Calculations with HSE06 in VASP are used to find out which strain along [001] under uniaxial stress brings the mean nearest-neighbour distance of Nb2Co2SiGe (P-4m2) to 2.4242 Å, to within 0.0009 Å. Calculations can only be carried out at the following settings: -2.4, -1.2, 0, +1.2 and +2.4 %.

A first run is made at 0 %, and it gives 2.4197 Å. Because stretching a crystal usually moves its atoms apart, and the value at this point is too low, it makes sense to move to +1.2 %. This run gave 2.4244 Å. This result is close enough to the target of 2.4242 Å, and the search stops after two runs.